The question addressed here is at which biaxial strain in the (0001) plane the volume per atom of Cd3Hg2Se2S3 (R3m) comes to 26.20 Å³ within 0.02 Å³. Calculations with PET-MAD-S 1.6+D3(BJ) in UPET provide the answer. Runs can be carried out at -1.5, -1, -0.5 and 0 %, and at no other setting.

Starting at 0 %, the calculation returns 26.61 Å³. It is known that stretching a crystal usually gives it more volume. As the result so far is too high, the search moves to -1 %, where the value is 26.34 Å³. The last two runs, joined by a straight line, point to roughly -1.52 %. At -1.5 %, the closest setting that can be used, the result is 26.20 Å³. The result therefore matches the target of 26.20 Å³ within the tolerance, and no further runs are needed.